**Screening crystals that contain germanium for a target minimum direct gap**

Which of 11 crystals that contain germanium has a minimum direct gap of 2.06 eV, within 0.10 eV? We calculate the minimum direct gap one candidate at a time with PBE in GPAW. The underlying crystal structures were obtained by relaxation with PBEsol. For guidance, the mean atomic mass of each candidate is listed:

<table>
<tr><th>candidate</th><th>structure</th><th>mean atomic mass (u)</th></tr>
<tr><td>SiGe2SnO8</td><td>Immm</td><td>35.00</td></tr>
<tr><td>ZnIn2GeO6</td><td>I4/m</td><td>46.36</td></tr>
<tr><td>Si3GeO8</td><td>P3</td><td>23.74</td></tr>
<tr><td>In2Cd3GeO8</td><td>Cm</td><td>54.82</td></tr>
<tr><td>SiGeSn2O6</td><td>R3</td><td>43.41</td></tr>
<tr><td>Zn4SiGeO8</td><td>P3m1</td><td>35.02</td></tr>
<tr><td>SiGe2SnO8</td><td>P3</td><td>35.00</td></tr>
<tr><td>Si10GeSn</td><td>Cm</td><td>39.35</td></tr>
<tr><td>SrTi2GeO6</td><td>P4mm</td><td>35.20</td></tr>
<tr><td>Ge2SnC3</td><td>Imm2</td><td>50.00</td></tr>
<tr><td>Ti2GePbO6</td><td>P4/mmm</td><td>47.16</td></tr>
</table>

Earlier results show that crystals that contain germanium with a higher mean atomic mass mostly have a smaller minimum direct gap. The selection follows this trend.

The calculation begins with Si3GeO8 and yields 4.80 eV. Since the value lies above the target, we turn to Si10GeSn, whose mean atomic mass is higher at 39.35 u. It gives 0.33 eV. To raise the result, the next candidate has a lower mean atomic mass: SiGe2SnO8 (Immm) at 35.00 u, yielding 1.99 eV. The target is reached by SiGe2SnO8 (Immm), at 1.99 eV.